**Finding the share of Ga replaced by Ge that gives Al2Ga4P5N (C2) a target lattice parameter a**

Which share of Ga replaced by Ge brings the lattice parameter a of Al2Ga4P5N (C2) to 5.3038 Å, within 0.0040 Å? The answer is sought with PBEsol in the unnamed plane-wave code. Calculations are available only at the following settings: 0, 8.33, 12.5 and 25 %.

A first calculation at 25 % yields 5.3678 Å. Starting at an extreme setting gave a value above the target. The remaining candidates therefore all lie on one side, and 8.33 % is tried next. The result is 5.3162 Å.

The last step went the right way but not far enough, so 0 % comes next. It gives 5.2938 Å. Between the neighbouring settings 0 % and 8.33 % the result passes the target value of 5.3038 Å, but neither lies within the tolerance. The best available setting is 0 %, which gives 5.2938 Å. Interpolating linearly puts the target at about 3.7 %.

All runs from this section are collected in the following table in the order they were carried out.

\begin{tabular}{lr}
\hline
share replaced (\%) & a (Å) \\
\hline
25 & 5.3678 \\
8.33 & 5.3162 \\
0 & 5.2938 \\
\hline
\end{tabular}